### Targeting a specified in-plane stress in KNaI2 (R-3m) through control of biaxial strain in the (0001) plane

The aim is to find the biaxial strain in the (0001) plane at which the in-plane stress of KNaI2 (R-3m) reaches -0.3 GPa, within 0.1 GPa. This is determined by a series of PBEsol calculations in VASP. Calculations are available only at the following settings: -3, -1.5, +1.5 and +3 %.

The first run, at +3 %, gives 0.5 GPa.
The result up to this point is too high. Given that more stretching needs more tensile stress, the setting +1.5 % is examined next. It gives 0.3 GPa.
According to a linear estimate based on the last two runs, the target should be met at about -3.0 %. At -3 %, the nearest setting that can be used, the result is -0.7 GPa.
Drawing a straight line through the two most recent points, one expects the target at roughly -1.2 %. The run at -1.5 %, the nearest available setting, gives -0.3 GPa.
This agrees with the target of -0.3 GPa within the tolerance, and the search ends after four runs.